For Nb2GaRh (Pmmm), the thickness of a film with (110) faces is varied until the surface energy equals 1.763 J/m² within 0.004 J/m². All runs use MACE-MPA-0 in MACE. The available settings are limited to 4.6, 6.9, 9.3 and 11.6 Å.

A first run at 11.6 Å gives 1.778 J/m². The result from the first run, made at one end of the settings, is too high. The search is thus confined to one side, and 6.9 Å follows. The value obtained is 1.762 J/m². With this, the target of 1.763 J/m² is matched within the tolerance. The search ends here.